The task is to find, among 11 crystals of space group R3c, a crystal whose formation energy is -2.473 eV/atom to within 0.070 eV/atom. Each candidate is calculated separately using VASP with PBE. I start from earlier calculations, which give the volume per atom for every candidate:

| candidate | volume per atom (Å³) |
|---|---|
| AlGaS3 | 18.09 |
| ScInO3 | 12.63 |
| CrGaO3 | 10.04 |
| LiSbS3 | 20.68 |
| NaNbS3 | 22.00 |
| SnPbO3 | 14.21 |
| LuGaO3 | 11.73 |
| AlInO3 | 10.55 |
| CrInO3 | 11.32 |
| TaAgO3 | 12.46 |
| CrAlO3 | 9.35 |

I used a trend from earlier results for crystals of space group R3c. Those with a larger volume per atom mostly also have a higher formation energy.

First I calculated CrInO3, and the formation energy is -1.721 eV/atom. The value is above the target. I therefore chose CrAlO3, with its smaller volume per atom of 9.35 Å³, and got -2.477 eV/atom. With this result, I have found the crystal I was looking for, after two runs.